## Tuning the mean nearest-neighbour distance of Ir (fcc) through the pressure

At which pressure does the mean nearest-neighbour distance of Ir (fcc) come to 2.7090 Å, within 0.0010 Å? This is determined here by calculations with PBE, carried out in Quantum ESPRESSO. Runs can be performed at 0, 4, 8 and 12 GPa, and at no settings in between.

Starting from 0 GPa, the first result is 2.7380 Å. At this point the result is too high. It is known that pressure usually brings the atoms closer together. This points the search toward 8 GPa, where the value is 2.7181 Å. A straight line through the last two runs reaches the target at about 11.7 GPa. The nearest available setting is 12 GPa, which gives 2.7090 Å. That value is close enough to the target of 2.7090 Å, and no further runs are needed.

Each run mentioned above appears in the table that follows, in the order in which it was performed.

| pressure (GPa) | mean nearest-neighbour distance (Å) |
|---|---|
| 0 | 2.7380 |
| 8 | 2.7181 |
| 12 | 2.7090 |